The question is at which strain along [11-20] under uniaxial stress the band gap of SiGe7 (P3m1) comes to 0.251 eV, within 0.007 eV. The runs use r2SCAN in GPAW 26.7.0. The available settings are -2.25, -1.5, -0.75 and 0 %. No other setting can be run.

The first run, at −1.5 %, gives 0.334 eV.

Above the target. One point gives no direction. Second run at −2.25 %: 0.248 eV. This matches 0.251 eV within the tolerance. The search stops after two runs.